One at a time, 14 crystals of space group I4_1/amd are calculated with PBE0@PBE in GPAW until one has a minimum direct gap of 8.5 eV, within 0.2 eV. Before these calculations, each structure was relaxed using PBE. Known in advance for every candidate is its mean atomic mass, given here.

| candidate | mean atomic mass (u) |
|---|---|
| CsReS4 | 74.56 |
| NaLuO2 | 57.49 |
| TlReS4 | 86.47 |
| NaReS4 | 56.24 |
| ZrO2 | 41.07 |
| HfSnO4 | 60.20 |
| NbBO4 | 27.95 |
| YAsO4 | 37.97 |
| HfO2 | 70.16 |
| MgZnO2 | 30.42 |
| SiO2 | 20.03 |
| ZrSiO4 | 30.55 |
| ZrSnO4 | 45.66 |
| SnO2 | 50.24 |

In earlier results for crystals of space group I4_1/amd, the minimum direct gap was mostly smaller where the mean atomic mass was higher. This rule, limited to crystals of space group I4_1/amd, informs the selection. Starting with HfSnO4, the result is 4.8 eV. Below the target, so the search moves to a lower mean atomic mass. NbBO4, with 27.95 u, gives 5.4 eV. Too low. The next candidate should have a lower mean atomic mass, so SiO2 (20.03 u) is tried. It gives 9.3 eV. The search stops here without a result. The target was 8.5 eV. Going by the rule and the values gathered, the mean atomic mass should lie between 20.03 u and 27.95 u, yet no candidate still to be tried falls within those bounds. SiO2 came closest, at 9.3 eV.